This search covers 14 crystals that contain nitrogen. The aim is a minimum direct gap of 3.2 eV, within 0.1 eV, calculated with PBEsol in Quantum ESPRESSO, one crystal after another. The structures come from an earlier relaxation with PBE, a different method from the one used here.

Each candidate comes with a known mean atomic mass, as follows:

```
candidate    structure  mean atomic mass (u)
Sc3Al4InN8        R-3m                 29.35
Y2InN3           P-3m1                 55.78
Hf5SnN8          F-43m                 80.23
AlN           P6_3/mmc                 20.49
Al2GaN3           P3m1                 27.62
ScAlN2            P3m1                 24.99
Al3Ga3In2N8         Pm                 39.49
Ca3Al2N4          C2/c                 25.58
CaCN2             R-3m                 20.03
SiGe3SnPbN8         Pm                 48.85
Sc3In2N5        I4/mmm                 43.45
Zr3Si3N8            R3                 33.57
Al2InBN4          P3m1                 29.45
AlGaIn2N4           Pm                 47.80
```

Among crystals that contain nitrogen, a higher mean atomic mass mostly goes with a smaller minimum direct gap, according to earlier results. The search uses this to pick candidates.

Ca3Al2N4 goes first, with a minimum direct gap of 2.5 eV.

Too low. We pick CaCN2 with a lower mean atomic mass of 20.03 u and obtain 4.3 eV.

Linear estimate: a mean atomic mass of about 23.42 u. Nearest remaining candidate: ScAlN2 (24.99 u). Result: 3.1 eV.

The result meets the target of 3.2 eV, so this crystal is the answer.